For Hf2TiMoSi4 (Pmmm), we searched for the pressure yielding a volume per atom of 15.7 Å³ within 0.1 Å³, with each run calculated at the PBE level in Quantum ESPRESSO. Runs can be carried out only at 0, 3, 6 and 9 GPa, with no intermediate settings.

Starting at 0 GPa, we obtain 16.0 Å³. With the current value too high, the choice of the next setting follows from the fact that pressure lowers the volume per atom. Accordingly, 3 GPa is calculated next and yields 15.7 Å³. This value is within the tolerance, so the search ends after two runs.